**Locating a target effective electron mass among crystals that contain magnesium**

One at a time, candidates from 11 crystals that contain magnesium are calculated with GLLB-SC in GPAW until one shows an effective electron mass of 0.37 mₑ, within 0.01 mₑ. Relaxation of the crystal structures had been done with PBE before the present calculations.

Previous calculations provide the band gap for all candidates.

| candidate | structure | band gap (eV) |
|---|---|---|
| MgZnGeSnN4 | P1 | 2.363 |
| MgZnSeS | Pmm2 | 3.590 |
| MgZn2Cd3S6 | P3m1 | 2.778 |
| Mg3Cd3Te2SeS3 | P31m | 2.119 |
| BaNa2MgPNO8 | P3 | 7.751 |
| MgGeP2 | I-42d | 2.511 |
| Mg3ZnSi4N8 | P1 | 5.725 |
| MgSe | rock salt | 3.927 |
| MgS | rock salt | 5.369 |
| BaSr2MgGe2O8 | P-3m1 | 6.818 |
| BaSrMg4P4 | P-3m1 | 2.555 |

Previous results for crystals that contain magnesium show band gap and effective electron mass rising mostly together, those with a larger band gap having a larger effective electron mass. This guides the selection.

The search starts with BaSr2MgGe2O8, which gives 0.46 mₑ.

The result is too high. The next candidate therefore has a smaller band gap: Mg3ZnSi4N8, at 5.725 eV, which gives 0.37 mₑ.

The result agrees with 0.37 mₑ within the tolerance, which identifies this crystal as the one sought.